Search among crystals that contain indium for a crystal with a specified minimum direct gap

From 12 crystals that contain indium, a crystal with a minimum direct gap of 0.8 eV, within 0.1 eV, was sought. Each candidate was calculated individually with LDA in Quantum ESPRESSO 7.5. Before the properties were calculated, each structure had been relaxed at the PBE+D3(BJ) level.

Known values of the mean atomic mass for all candidates were as follows.

\begin{tabular}{lrr}
\hline
candidate & structure & mean atomic mass (u) \\
\hline
Ga6In2TeSe7 & P3m1 & 83.0 \\
Ga3InTeSe3 & P3m1 & 86.1 \\
GaInSeS & P3m1 & 73.9 \\
InAlN2 & P3m1 & 42.5 \\
In4Te2SeS & Pm & 103.2 \\
GaInSeS & Cm & 73.9 \\
AlGaIn4Se3S3 & Cm & 74.1 \\
LiInPBr & R3m & 58.2 \\
AlInPCl & R3m & 52.1 \\
In2SeS & R3m & 85.2 \\
In2B4P3N3 & Amm2 & 34.0 \\
GaInS2 & P3m1 & 62.2 \\
\hline
\end{tabular}

For crystals that contain indium, previous results indicated that a higher mean atomic mass was mostly accompanied by a smaller minimum direct gap. This trend was used to choose the next candidate. The search began with GaInSeS (P3m1), which gave 0.5 eV. The next candidate, GaInS2, was chosen for its lower mean atomic mass of 62.2 u, because the previous value was too low. It gave 0.7 eV. This matched the target of 0.8 eV within the tolerance, so this crystal was the one being looked for.